Which of 12 films that contain silicon has a surface energy of 2.574 J/m² within 0.060 J/m²? The surface energy is calculated with PBEsol in GPAW, one candidate at a time. The table lists the mean nearest-neighbour distance of each candidate from previous calculations.

<table>
<tr><th>candidate</th><th>crystal structure</th><th>film</th><th>mean nearest-neighbour distance (Å)</th></tr>
<tr><td>TiTaSi2(010)</td><td>P-6m2</td><td>4.4 Å</td><td>2.5540</td></tr>
<tr><td>ZnSiN2(11-20)</td><td>R3m</td><td>7.7 Å</td><td>1.7637</td></tr>
<tr><td>Ru2SiGe(100)</td><td>P2_1</td><td>4.8 Å</td><td>2.4198</td></tr>
<tr><td>Ta3Si2Ge4(001)</td><td>C222</td><td>13.3 Å</td><td>2.6128</td></tr>
<tr><td>MoSi2(0001)</td><td>P6_222</td><td>13.1 Å</td><td>2.5032</td></tr>
<tr><td>TaMoSi2Ge2(100)</td><td>C2/m</td><td>4.1 Å</td><td>2.5361</td></tr>
<tr><td>Si2Ge3C(100)</td><td>Imm2</td><td>5.4 Å</td><td>2.1388</td></tr>
<tr><td>ZrPtSi2(010)</td><td>Pmc2_1</td><td>13.8 Å</td><td>2.5363</td></tr>
<tr><td>Si4GeC(010)</td><td>Imm2</td><td>3.7 Å</td><td>2.2071</td></tr>
<tr><td>TaSi2(0001)</td><td>P6_222</td><td>6.6 Å</td><td>2.5910</td></tr>
<tr><td>TiSiC2(11-20)</td><td>P3m1</td><td>9.7 Å</td><td>1.8833</td></tr>
<tr><td>LaRhSi3(100)</td><td>I4mm</td><td>6.4 Å</td><td>2.5171</td></tr>
</table>

Previous results for films that contain silicon link a larger mean nearest-neighbour distance mostly to a higher surface energy, and the choice is based on this.

1. The search begins with Si2Ge3C(100), with a surface energy of 0.937 J/m².
2. Since the result is too low, we turn to a larger mean nearest-neighbour distance and take TaSi2(0001) (2.5910 Å). It gives 2.586 J/m².

It is thus the crystal sought, identified after two runs.